The question is at which strain along [100] under uniaxial stress the volume per atom of SrMg2N2 (P4mm) equals 16.21 Å³, to within 0.01 Å³. It is answered by PBEsol calculations carried out in VASP 6.6.1. Runs are available only at the following settings: -1.5, -1, -0.5 and 0 %.

The initial calculation at -0.5 % yields 16.15 Å³.

The current result is too low. It is known that stretching a crystal usually gives it more volume. Accordingly, 0 % is chosen next. Result: 16.21 Å³. This value lies within the tolerance around the target of 16.21 Å³, so the search stops here.